We search for the strain along [001] under uniaxial stress that sets the minimum direct gap of WN2 (Fd-3m) to 1.51 eV within 0.01 eV. Each run uses HSE06@PBE in GPAW. All structures had been relaxed with PBE before these calculations. Calculations are available only at 0, +1.5, +3 and +4.5 %.

We start at 0 %. This gives 1.56 eV. A value that is too high results from the first, extreme setting. Only the settings on one side stay in play. +1.5 % follows and gives 1.54 eV. The last step approached the target without reaching it. We push on to +3 % and obtain 1.51 eV. With this result inside the tolerance, the search stops.